The question here is at which pressure the lattice parameter a of HgRuP2 (R3m) reaches 3.8805 Å, within 0.0040 Å. It is answered with LAK calculations in VASP 6.6.1. For this question the available runs cover 0, 1.5, 3 and 6 GPa only.

A first calculation at 0 GPa returns 3.9061 Å. So far the result is too high. It is known that pressure usually shortens the lattice parameters, so 3 GPa is the natural next step, and it gives 3.8605 Å. A straight line through the last two runs reaches the target at about 1.7 GPa. The nearest available setting is 1.5 GPa, which gives 3.8824 Å. The value is close enough to the target of 3.8805 Å, which ends the search after three runs.